**Searching films with (110) faces that contain arsenic for a given minimum direct gap**

The task is to find, among 8 films with (110) faces that contain arsenic, a crystal whose minimum direct gap is 0.612 eV within 0.040 eV. I run LDA in CP2K for one candidate after another. For each candidate, the mean nearest-neighbour distance is known from earlier work, and I collect the values in the following table.

| candidate | crystal structure | film | mean nearest-neighbour distance (Å) |
|---|---|---|---|
| InAs(110) | zinc blende | 4.3 Å | 2.57 |
| In2SbAs(110) | I-42d | 11.2 Å | 2.66 |
| Zn2Ge2As3P(110) | – | 8 Å, P at the surface | 2.34 |
| BAs(110) | zinc blende | 22.0 Å | 2.03 |
| Ga3AsN2(110) | Cmc2_1 | 10.3 Å | 2.00 |
| ZnGeAs2(110) | – | 8 Å, As at the surface | 2.38 |
| ScAsO4(110) | I4_1/amd | 7.1 Å | 1.76 |
| CdGeAs2(110) | I-42d | 16.8 Å | 2.45 |

Earlier results for films with (110) faces that contain arsenic show that those with a larger mean nearest-neighbour distance mostly have a smaller minimum direct gap. I use this to choose the next candidate.

1. I begin the search with ScAsO4(110) and obtain 3.290 eV.
2. Too high. The next candidate should have a larger mean nearest-neighbour distance, so I pick In2SbAs(110) (2.66 Å), which gives 0.602 eV.

So this crystal is the one I wanted, and I stop here.